Task: find the biaxial strain in the (001) plane at which the strain normal to the plane of LaIrSi3 (I4mm) reaches 1.40 %, within 0.10 %. Each trial is an r2SCAN calculation in the unnamed plane-wave code. For this exercise, the available settings are limited to -2, -1, +1 and +2 %.

We start at +2 % and obtain -1.42 %.

So far the result is too low, and it is known that a crystal that is stretched in a plane usually gets thinner across it. The search therefore continues with +1 % and obtains -0.71 %.

A straight line through the last two runs reaches the target at about -2.0 %. The nearest available setting is -2 %, which gives 1.44 %.

Since this is within the tolerance, no further runs are needed. In total the search took three runs.